The problem is to find the shear strain between [001] and [110] at which the band gap of CdTe (zinc blende) reaches 0.45 eV, within 0.01 eV. Calculations with PBEsol in FLEUR MaX-R8.1 are used to answer it. Before these calculations, the structures were relaxed with a different method, HSE06. The admissible settings for a run are 0, +1.5, +3 and +4.5 %. No other values can be treated.

The calculation at +1.5 %, our starting point, gives 0.51 eV.

This value is too high. One run alone cannot show which way to go, so we next calculate at +4.5 %, with the result 0.45 eV.

The result is within the tolerance, so the target of 0.45 eV is met and no further runs are needed.